At what biaxial strain in the (0001) plane does the density of ScSbTe2Se (R3m) reach 6.10 g/cm³, to within 0.02 g/cm³? This question is addressed here by calculations with PBE+D3(BJ) in VASP. The set of settings at which calculations were possible is limited to -3, -2, -1 and 0 %.

The first calculation, at 0 %, gives 6.00 g/cm³. The value obtained so far is too low. Since stretching a crystal usually lowers its density, the next run uses -1 %, which gives 6.07 g/cm³. The value approached the target without reaching it, so the setting is taken further, to -3 %, where the result is 6.23 g/cm³. With the target bracketed by the runs at -3 % and -1 %, the next calculation is made at -2 %, within that interval, yielding 6.15 g/cm³. Between the adjacent settings -2 % and -1 % the result passes the target of 6.10 g/cm³, but neither lies within the tolerance. The nearest result is that of -1 %, namely 6.07 g/cm³. By linear interpolation, the target would be reached at about -1.4 %.